To find the pressure that gives BaZrSeO2 (P4/mmm) a density of 5.92 g/cm³ within 0.02 g/cm³, I ran a series of PET-MAD-S 1.6 calculations with UPET. I could run the calculations only at the following settings: 0, 2.5, 5 and 10 GPa.

A first run at 0 GPa resulted in 5.77 g/cm³.

The last result was too low, and because pressure raises the density, the following run used 2.5 GPa. It returned 5.91 g/cm³. This falls within the tolerance, and the search was complete.